# Biaxial strain in the (0001) plane as a control on the density of AlGa2As2P (P3m1)

We ask at which biaxial strain in the (0001) plane the density of AlGa2As2P (P3m1) reaches 4.315 g/cm³, within 0.006 g/cm³, and answer this with MACE-MPA-0 calculations in MACE. Calculations are available only at the following settings: -1, -0.5, 0, +0.5 and +1 %.

We begin at -0.5 %, where the calculation yields 4.287 g/cm³. The current value is too low, and the physics offers a clear guide here: stretching a crystal usually lowers its density. Following this, the search turns to -1 %, where the value is 4.318 g/cm³. That result is close enough to the target, so no further runs are needed. In total the search took two runs. An interpolation between the runs places the exact value of 4.315 g/cm³ near -0.952 %.